The density of GaBPN (P3m1) as a function of biaxial strain in the (0001) plane

The question is this. At which biaxial strain in the (0001) plane does the density of GaBPN (P3m1) reach 4.22 g/cm³, within 0.01 g/cm³? We answer it with calculations using PBE in CP2K 2026.2. Runs can only be made at 0, +1.2, +2.4 and +3.6 %.

Our first run is at 0 %. It yields 4.31 g/cm³. Here the result is too high. Since stretching a crystal usually lowers its density, we can tell where to look rather than guess. The next run uses +1.2 %, and it yields 4.22 g/cm³. That value is near enough to the target, so we stop after two runs.